**Which share of Ni replaced by Pd gives Ni2SiGe (Pmc2_1) the wanted Young's modulus**

I want to know at which share of Ni replaced by Pd the Young's modulus of Ni2SiGe (Pmc2_1) reaches 143 GPa, within 1 GPa. I answer this with PET-OMat-S calculations in UPET. The available runs cover 25, 50, 75 and 100 % and nothing in between.

I start at 50 % and get 129 GPa. The value is too low. With a single run I cannot tell the direction, so I make a second run at 25 %, which gives 143 GPa. This lies close enough to the target of 143 GPa, and I stopped after two runs.